The question now is at which biaxial strain in the (110) plane the strain normal to the plane of GaMoAs (I4mm) reaches 0.627 %, to within 0.060 %. I answer it with LDA calculations in CP2K 2026.2. I can only run the calculation at -1.6, -0.8, +0.8 and +1.6 %, so I will restrict the search to these settings.

My first calculation is at +1.6 %. It gives -0.598 %. So far the result is too low, and I know that a crystal that is stretched in a plane usually gets thinner across it. That points me to -0.8 %. It gives 0.306 %.

A straight line through the last two runs reaches the target at about -1.65 %. The nearest setting available is -1.6 %, which gives 0.621 %. This is close enough to the target of 0.627 %, and the search ends after three runs.